Finding the biaxial strain in the (10-10) plane for a target density in SiGe3O8 (R-3)

Calculations with PBEsol in Quantum ESPRESSO are used to find a suitable biaxial strain in the (10-10) plane for SiGe3O8 (R-3). The target is a density of 6.30 g/cm³. The tolerance is 0.01 g/cm³. The available settings are limited to -3, -2, -1 and 0 %.

The first run is at 0 %. It gives 6.22 g/cm³.

The current value is too low. It is known that stretching a crystal usually lowers its density. The search therefore moves to −1 %, which gives 6.30 g/cm³. The result is close enough to the target. The search finishes after two runs.